Ti (fcc): finding the thickness of a film with (110) faces that gives the wanted mean nearest-neighbour distance

For Ti (fcc), which thickness of a film with (110) faces gives a mean nearest-neighbour distance of 2.8160 Å? A result within 0.0010 Å counts. We find out with r2SCAN in the unnamed plane-wave code. Keep the available settings in mind. They are 5.7, 8.6, 11.5 and 14.3 Å, and nothing in between.

We start at 5.7 Å. The result is 2.7188 Å. Since the first setting was at the end of the list and gave a value that is too low, the remaining settings all lie on one side. We take 11.5 Å. The result is 2.8157 Å. That falls within the tolerance. We are done after two runs.